**Searching crystals of four elements for a crystal with a chosen band gap**

This search aims to find which of 11 crystals of four elements reaches a band gap of 1.16 eV, to within 0.08 eV. The calculations use PBE+rVV10L in VASP, one crystal after another. All values refer to crystal structures that were relaxed beforehand with PBEsol.

The following table gives the known mean atomic mass for every candidate.

| candidate | structure | mean atomic mass (u) |
|---|---|---|
| FeNi3Ir3Ge | P4mm | 110.15 |
| SiGeN2O | Cc | 28.95 |
| Ba2SrTi3O9 | Amm2 | 43.32 |
| In2CuAuSn6 | C2 | 120.24 |
| BeCdSeS | R3m | 58.11 |
| SrCaIr3O8 | R3m | 64.03 |
| CdPbSeS | R3m | 107.66 |
| NaAgI2O6 | Pc | 48.07 |
| CdCoPt2O4 | P2/m | 78.19 |
| BeCd5Se3S3 | P3m1 | 75.35 |
| Co2Ni2PdPt | P3m1 | 89.46 |

For crystals of four elements, previous calculations show that those with a higher mean atomic mass usually have a smaller band gap, and the search makes use of this trend.

The calculation begins with SrCaIr3O8 and returns 0.00 eV. The result falls short, which calls for a crystal with a lower mean atomic mass. The choice falls on Ba2SrTi3O9, at 43.32 u, and the calculation gives 2.07 eV. A straight line through the last two results puts the target at a mean atomic mass of about 52.42 u. Of the crystals left, NaAgI2O6 comes closest with 48.07 u, and it gives 2.12 eV. With NaAgI2O6, the value went the wrong way, which shows that the mean atomic mass is not the only thing that matters. Even so, the search carries on. Being too high, the result points towards a higher mean atomic mass, so BeCdSeS is tried next. Its mean atomic mass is 58.11 u, and it yields 1.11 eV. The result sits close enough to the target to settle the matter, and the search ends with this crystal after four runs.